The question here is at which pressure the volume per atom of AlAs (zinc blende) reaches 22.7 Å³, within 0.1 Å³. Calculations with MACE-MPA-0 in MACE 0.3.16 answer it. One thing to be aware of is that the setting cannot be varied freely. Runs are possible at 0, 1, 2 and 4 GPa and at no other values.

Starting at 0 GPa, the value is 23.4 Å³.
The current result is too high, and pressure lowers the volume per atom. Putting those two together, the next setting to try was 1 GPa. It gave 23.1 Å³.
A linear estimate from the last two runs suggests 2.3 GPa. I ran the nearest available setting, 2 GPa, and got 22.9 Å³.
Moving in the same direction was correct but did not go far enough. At 4 GPa, further along, the value is 22.4 Å³.
No setting hits the target. The results for 2 GPa and 4 GPa, which are neighbours in the range, bracket 22.7 Å³, but neither is within the tolerance. The closer of the two is 2 GPa, at 22.9 Å³. A straight line between them reaches 22.7 Å³ at about 2.8 GPa.